## Tuning the volume per atom of La2ScAlO6 (I4/m) by biaxial strain in the (001) plane

This experiment determines, with MACE-MPA-0 in MACE 0.3.16, the biaxial strain in the (001) plane at which La2ScAlO6 (I4/m) has a volume per atom within 0.020 Å³ of 12.091 Å³. Only the settings -0.8, 0, +0.8 and +1.6 % are available for the calculations.

At 0 % the first result is 12.216 Å³. The current result is too high. It is known that stretching a crystal usually gives it more volume, so the search moves to −0.8 %, where the value is 12.089 Å³. With this result inside the tolerance, the search is concluded.